**Which of the crystals that contain lead has the wanted median optical transition energy**

Here are 8 crystals that contain lead. We want one whose median optical transition energy comes to 7.870 eV, within 0.200 eV. Candidates are calculated one after another with HSE06 in VASP. The minimum direct gap of every candidate is known from previous calculations. Here they are.

| candidate | structure | minimum direct gap (eV) |
|---|---|---|
| Ge3PbTe4 | R3m | 1.06 |
| MgPb2SeS2 | I4/mmm | 1.79 |
| PbTe | NiAs type | 0.50 |
| Ba3PbO4 | Amm2 | 3.28 |
| MgPbP2 | I-42d | 1.15 |
| SiPb6O8 | F-43m | 3.48 |
| PbTiO3 | P4mm | 3.98 |
| ZrSnPb2O6 | P4/mmm | 3.59 |

In earlier results for crystals that contain lead, those with a larger minimum direct gap mostly had a higher median optical transition energy. This rule shapes which candidate comes next. The first candidate is Ge3PbTe4. Its median optical transition energy comes out at 2.676 eV. That is too low, so the next candidate should have a larger minimum direct gap. The choice is PbTiO3, whose minimum direct gap is 3.98 eV. It gives 8.008 eV. It lies within the tolerance, so this is the crystal that was sought. The search took two runs.